The search covers 17 crystals that contain zirconium and seeks an elastic constant C11 of 296 GPa, within 10 GPa, using PET-OMat-S in UPET for one candidate after another.

For each candidate, the volume per atom is already known from earlier calculations:

| candidate | structure | volume per atom (Å³) |
|---|---|---|
| ZrNiSi2 | P4/mmm | 14.560 |
| SrZrN2 | R-3m | 14.744 |
| ZrHfAl2Au2 | P-62m | 18.610 |
| Sr2ZrVO6 | P4/mmm | 13.236 |
| SrZrNi10 | P6/mmm | 13.470 |
| ZrCoRuSi2 | I-4m2 | 14.718 |
| ZrTi3MoN5 | R3m | 10.190 |
| ZrTi4N5 | I4/m | 10.186 |
| ZrHf2CN2 | P-3m1 | 12.126 |
| ZrV2Co2 | I4/mmm | 14.780 |
| Zr2FeNi3 | R-3m | 14.086 |
| ZrCr2N3 | I4/mmm | 10.278 |
| Zr2CrCN2 | P-3m1 | 11.278 |
| Zr2Ta3 | R-3m | 19.793 |
| ZrHfTaN3 | P3m1 | 11.491 |
| ZrHf3CN3 | R3m | 12.018 |
| ScZrInC | P-6m2 | 18.608 |

In earlier results for crystals that contain zirconium, the elastic constant C11 is mostly lower when the volume per atom is larger. The candidates are chosen with this in mind. A calculation for Zr2Ta3, the first candidate, gives an elastic constant C11 of 164 GPa. Too low. A candidate with a smaller volume per atom follows, namely ZrV2Co2 at 14.780 Å³, and yields 177 GPa. Since the value lies below the target, the search picks ZrHfTaN3, whose volume per atom of 11.491 Å³ is smaller. It gives 415 GPa. By a linear estimate, the target corresponds to a volume per atom of about 13.136 Å³. Of the candidates left, Sr2ZrVO6 with 13.236 Å³ comes closest and returns 300 GPa. The search ends here, after four runs, with this crystal as the answer.